Matching a target electron affinity within a set of single layers

Among 9 single layers, one with an electron affinity within 0.1 eV of 2.0 eV is sought. Calculations are performed with HSE06 in Quantum ESPRESSO for a single candidate at a time. All structures were first relaxed using PBE, and the present calculations were performed on these relaxed structures. The candidates and their band gap, as known from earlier calculations, are given in the table below.

```
candidate  band gap (eV)
MgCdCl4            5.382
H3BrO              6.352
AlBN2              4.516
B4PN3              3.775
MgHgCl4            3.709
CoCl2              3.688
MgZnCl4            5.886
Si5C3              1.986
WMoO4              1.731
```

The choice of candidates is guided by earlier results for single layers, in which a larger band gap mostly accompanies a smaller electron affinity.

The search begins with MgCdCl4, which gives 3.5 eV. This is too high, so a crystal with a larger band gap is taken next. The choice is H3BrO, with a band gap of 6.352 eV, and it gives 2.0 eV. This result matches the target within the tolerance, so the crystal is the one being looked for. The search required two runs.